Finding the share of In replaced by Al that gives In2AsP (P-4m2) a chosen density

The question was at which share of In replaced by Al the density of In2AsP (P-4m2) reached 5.015 g/cm³, within 0.100 g/cm³. We answered it with PBE calculations in VASP 6.6.1. We could run the calculations at 0, 25, 50, 75 and 100 % and at no other settings.

A first run at 50 % came out at 4.148 g/cm³. The value lay below the target. One run could not tell us which way to move. At 0 %, we got 4.970 g/cm³. This lay within the tolerance of the target, so we stopped.